It is to be determined at which thickness of a film with (0001) faces a surface energy of 2.342 J/m² ± 0.003 J/m² is obtained for TaSi2 (P6_422). PBE calculations are run in Quantum ESPRESSO for this. The runs are restricted to 4.4, 6.6, 8.8 and 11 Å.

The first run is made at 4.4 Å, and 2.159 J/m² is obtained.

Too low a value was returned by the first run, made at an extreme setting. This left settings on a single side, of which 6.6 Å was taken next. It gave 2.340 J/m². This result is accepted, as it falls within the tolerance of the target. The search required two runs.